### Which of the crystals that contain nitrogen has the wanted band gap

The task is to find, among 11 crystals that contain nitrogen, a crystal with a band gap of 0.9 eV, give or take 0.1 eV. We compute the candidates one by one with MS2 in GPAW. Geometries were taken from an earlier relaxation with r2SCAN. For all candidates, the mean atomic mass is known in advance:

| candidate | structure | mean atomic mass (u) |
|---|---|---|
| Al2GaN3 | P4/nmm | 28 |
| Ti3Mo3C2N4 | P3m1 | 43 |
| B2PN | P-4m2 | 17 |
| Ta2NbCN2 | Pm | 82 |
| TiVCN | R3m | 31 |
| YScAlN3 | Cm | 34 |
| Al3GaIn2N6 | P3m1 | 39 |
| ScAl2InN4 | P4mm | 34 |
| AlGaBN3 | P3m1 | 25 |
| AlInBN3 | P3m1 | 32 |
| GaB2PN2 | P3m1 | 25 |

Earlier results show a trend for crystals that contain nitrogen. A higher mean atomic mass usually comes with a smaller band gap. We choose candidates with this in mind. The first candidate is Ta2NbCN2. Its band gap comes out as 0.0 eV. This is too low, so we pick a crystal with a lower mean atomic mass: Ti3Mo3C2N4, at 43 u. It gives 0.0 eV. Too low. Next is Al2GaN3, whose mean atomic mass is lower, at 28 u. The result is 2.7 eV. A straight line through the last two results puts the target at a mean atomic mass of about 38 u. Of the remaining crystals, Al3GaIn2N6 comes nearest (39 u). It gives 0.8 eV. That is the crystal we were after. The search ends.